This entry records a search for the biaxial strain in the (001) plane that brings the density of MnCoP (Pnma) to 7.230 g/cm³, with a tolerance of 0.020 g/cm³. Each run uses MACE-MPA-0 in MACE 0.3.16. Calculations are available only at -2.25, -1.5, -0.75 and 0 %.

The search begins at 0 %, which gives 7.116 g/cm³. At this stage the result is too low. It is known that stretching a crystal usually lowers its density, so the search moved to -1.5 %, which gave 7.279 g/cm³.

On a linear estimate from the two latest runs, the target lies near -1.05 %. The nearest setting is -0.75 %, giving 7.197 g/cm³. Neither -1.5 % nor -0.75 % gives a result within the tolerance, although the target, 7.230 g/cm³, lies between them. The closer of the pair is -0.75 %, at 7.197 g/cm³. Interpolating linearly between them gives an estimate of about -1.05 %.